### YSc2Ga2N5 (Imm2): adjusting the strain along [001] under uniaxial stress to reach a set band gap

The task in this exercise is to find the strain along [001] under uniaxial stress that brings the band gap of YSc2Ga2N5 (Imm2) to 1.304 eV, to within 0.005 eV, using r2SCAN+D3(BJ) as implemented in the unnamed code. Calculations are available only at the following settings: -1.6, -0.8, 0, +0.8 and +1.6 %.

Starting at 0 %, the calculation yields 1.245 eV. This is too low. With one point we cannot tell which way to go, so a second run is made at -0.8 %. It gives 1.274 eV. Drawing a straight line through the last two points gives an estimate of about -1.63 %. We run the nearest setting, -1.6 %, and get 1.304 eV. Since this result is within the tolerance of the target, no further run is needed.